The target is a maximum atomic spin moment of 3.845 μB for ZnCo3F8 (P2/m), with a tolerance of 0.400 μB. The share of Co replaced by Mn is varied between runs, each calculated with PBE in VASP. At settings other than 0, 33.3, 66.7 and 100 %, no runs could be done.

Starting at 66.7 %, one obtains 4.584 μB. The result exceeds the target, and one run alone does not show which way the setting should change. A second run at 33.3 % gives 4.583 μB. The last step went in the right direction but not far enough. The next run is at 0 %, further along, and gives 2.707 μB. Between the adjacent settings 0 % and 33.3 % the result passes the target of 3.845 μB without either value lying within the tolerance. The nearest result is that of 33.3 %, 4.583 μB. Interpolating linearly, the target would be reached at about 20 %.